Among 11 films that contain indium, which reaches a surface energy of 0.175 J/m² to within 0.030 J/m²? UPET 0.3.1 calculations with PET-OMAD-S, one candidate at a time, will tell. Earlier calculations give the following mean nearest-neighbour distances for the candidates.

```
candidate	crystal structure	film	mean nearest-neighbour distance (Å)
In5Sb2P3(11-20)	R3m	4.3 Å	2.5840
GaInN2(110)	I-42d	5.1 Å	1.9334
InN(11-20)	wurtzite	3.6 Å	2.0531
Al2Ga2InP5(100)	I-4m2	3.9 Å	2.3148
Al2GaIn2P5(010)	Cm	6.0 Å	2.3765
GaInBiAs(11-20)	R3m	6.6 Å	2.5684
InMo3Te3(0001)	P6_3/m	4.6 Å	2.7319
InTe(110)	C2/m	8.3 Å	2.9098
Ga2InBiSb2(11-20)	P3m1	4.5 Å	2.6638
Al5InAs6(010)	Cm	12.2 Å	2.4575
InP(110)	zinc blende	6.2 Å	2.5251
```

Among films that contain indium, a larger mean nearest-neighbour distance has mostly gone with a lower surface energy in earlier results, and the search uses this.

We start with GaInN2(110) and obtain 1.656 J/m².

The value exceeds the target, so the next candidate has a larger mean nearest-neighbour distance. InTe(110), at 2.9098 Å, gives 0.195 J/m².

This is the crystal that was looked for. Total: two runs.